Tuning the lattice parameter c of MnFeBi2O6 (P4/mmm) by pressure

The aim is to find the pressure at which MnFeBi2O6 (P4/mmm) has a lattice parameter c of 7.6934 Å, to within 0.0100 Å. Calculations were carried out with PBE in VASP. Runs can be carried out at 0, 4, 8 and 16 GPa and at no other settings.

The first run, at 0 GPa, gives 7.8148 Å. The result up to this point is too high. Given that pressure usually shortens the lattice parameters, the setting 4 GPa is taken next, and it gives 7.7505 Å. A linear estimate from the last two results places the target near 7.6 GPa, so the next run is made at 8 GPa, yielding 7.6955 Å. The result is within the tolerance, so no further runs are needed. The search required three runs in total.